Searching crystals that contain zirconium for a given Sommerfeld coefficient

Using PBEsol+DMFT in w2dynamics 1.1.5 on the bands of Quantum ESPRESSO 7.5, we calculate the Sommerfeld coefficient of 8 crystals that contain zirconium one after the other until one reaches 2.9 mJ/(K²·mol of atoms) within 0.2 mJ/(K²·mol of atoms). The crystal structures used here come from an earlier relaxation with PBEsol. DMFT describes the paramagnet at 600 K.

The following table gives, for every candidate, the quasiparticle mass enhancement known from earlier calculations.

| candidate | mass enhancement |
|---|---|
| ZrHfTiN3 (Imm2) | 1.14 |
| ZrTaV4 (F-43m) | 1.20 |
| ZrTaV4 (I2_12_12_1) | 1.20 |
| ZrGa5Co (P4/mmm) | 1.09 |
| ZrTaV4 (I-4m2) | 1.21 |
| Zr2HfTiN2 (Amm2) | 1.06 |
| Zr3Al3Ag2Pd (P-62m) | 1.00 |
| ZrTi (WC type) | 1.10 |

Earlier results for crystals that contain zirconium show that those with a larger quasiparticle mass enhancement mostly have a larger Sommerfeld coefficient. This guides the choice of candidates. We take ZrTaV4 (F-43m) first and obtain a Sommerfeld coefficient of 6.0 mJ/(K²·mol of atoms). Since the result exceeds the target, the next candidate has a smaller quasiparticle mass enhancement. We take ZrTi (1.10) and find 2.8 mJ/(K²·mol of atoms). With this crystal the search reaches its goal. It takes two runs in all.